This experiment determines, with PBEsol in GPAW, the strain along [11-20] under uniaxial stress at which AlBP2 (R3m) has an isotopically pure lattice thermal conductivity at 300 K within 0.5 W/(m K) of 63.9 W/(m K). The protocol allows calculations at -1, 0, +1 and +2 % and at no intermediate or further settings.

First setting: 0 %. Result: 61.8 W/(m K). With the result below the target and only one point available, a probe at +1 % follows and yields 57.8 W/(m K). Since the last step increased the distance to the target, the search turns to the other side, at −1 %, where the result is 63.7 W/(m K). The result agrees with the target of 63.9 W/(m K) to within the tolerance, so the search is complete after three runs.

Each of the runs described is set out in the table that follows, in the order performed.

\begin{tabular}{lr}
\hline
strain (\%) & lattice thermal conductivity at 300 K, single isotopes (W/(m K)) \\
\hline
0 & 61.8 \\
1 & 57.8 \\
-1 & 63.7 \\
\hline
\end{tabular}